For NbVSiN (R3m), the pressure is to be found at which the density equals 6.427 g/cm³ to within 0.009 g/cm³. The question is answered by calculations with PBEsol, using VASP. No settings other than 0, 1.5, 3, 4.5 and 6 GPa were considered in the calculations.

A first run is made at 1.5 GPa. It gives 6.294 g/cm³. The next run used 3 GPa, which gave 6.339 g/cm³. This setting was chosen on the side indicated by physics, since pressure raises the density and the preceding value was too low. The target is estimated at about 5.9 GPa by a straight line through the two latest runs. The nearest setting that can be used is 6 GPa, and it gives 6.426 g/cm³. With 6.426 g/cm³ at 6 GPa, the target is reached. The search required three runs.

All runs described above are listed in the table below, in the order in which they were carried out.

| pressure (GPa) | density (g/cm³) |
|---|---|
| 1.5 | 6.294 |
| 3 | 6.339 |
| 6 | 6.426 |